We run VASP 6.6.1 with PBEsol at several values of the biaxial strain in the (10-10) plane until the mean nearest-neighbour distance of Al3Sb2As (P3m1) lies within 0.0020 Å of 2.5505 Å. We restrict the calculations to the settings -3, -2, -1 and 0 %, since the setup admits no others.

At 0 %, the first calculation yields 2.5643 Å.

The current value is too high. Since stretching a crystal usually moves its atoms apart, the search moves to -1 %, which gives 2.5515 Å. This is close enough to the target of 2.5505 Å, and the protocol ends after two runs.